**Finding a crystal with a set electron affinity among sheets that contain tin**

Which of 8 sheets that contain tin reaches an electron affinity of 5.5 eV, within 0.1 eV? We answer this with PW91 in GPAW 26.7.0, calculating one candidate at a time. A prior relaxation with PBEsol provides the crystal structures for these calculations.

Earlier calculations supply these values of the band gap for the candidates:

| candidate | band gap (eV) |
|---|---|
| GeSnSeO3 | 2.0 |
| SnSO4 | 4.4 |
| SnO | 3.1 |
| GeSnO4 | 2.9 |
| GeSnSe4 | 0.3 |
| GeSnBi4Se8 | 0.5 |
| GeSnBi4Te8 | 0.6 |
| GeSnBi4S8 | 0.6 |

Among sheets that contain tin, a larger band gap mostly goes with a smaller electron affinity, according to earlier results. The search uses this to pick candidates.

We start with GeSnBi4Te8, whose electron affinity comes out as 4.3 eV. The result falls short of the target. We pick GeSnSe4, with a smaller band gap of 0.3 eV, and obtain 5.5 eV. The result falls within the tolerance of the target, so this crystal is the one sought, found after two runs.